## A search over the pressure for a desired minimum direct gap in CaHfAl2O6 (R32)

Calculations with LDA in SIESTA are used to find the pressure at which the minimum direct gap of CaHfAl2O6 (R32) matches 3.93 eV, with a tolerance of 0.01 eV. The calculations were performed on crystal structures that had first been relaxed with r2SCAN. Runs were possible at 0, 2.5, 5, 7.5 and 10 GPa only, and the discussion below is confined to these settings.

A first run is made at 0 GPa, yielding 3.90 eV. The value obtained at the extreme setting used first is too low. This leaves only the settings on one side to be examined, beginning with 5 GPa, for which the calculation gives 3.97 eV. Linear estimation from the two latest runs suggests a setting of about 2.1 GPa. The nearest available choice, 2.5 GPa, is calculated next and yields 3.93 eV. The result agrees with the target of 3.93 eV to within the tolerance, so no further runs are required.